Screening crystals of three elements for a chosen shear modulus

Our task is to find, among 10 crystals of three elements, a crystal whose shear modulus equals 191 GPa within 3 GPa. Calculations with LDA in ABINIT are carried out for one candidate at a time. The volume per atom of each candidate is known from earlier calculations and is listed in the following table.

```
candidate     structure  volume per atom (Å³)
LiZnN      half-Heusler                 9.125
NaLi2As         Heusler                15.370
LiZnAs     half-Heusler                16.212
Ba4S3O            Pm-3m                28.862
Al2SbAs           P-4m2                25.208
GaAlN2             R-3m                 8.587
Ta2PbO6           P-31m                13.841
NbFeBi     half-Heusler                17.697
ZrCoAs     half-Heusler                15.611
ScAl2N3           I-4m2                11.323
```

Earlier results for crystals of three elements show that those with a larger volume per atom mostly have a lower shear modulus. This guides the choice of the next candidate.

Starting with ZrCoAs, we obtain 93 GPa. Since the value is too low, the next candidate should have a smaller volume per atom. We choose GaAlN2 (8.587 Å³), which gives 191 GPa. The value is within the tolerance of the target, and this crystal is the one sought.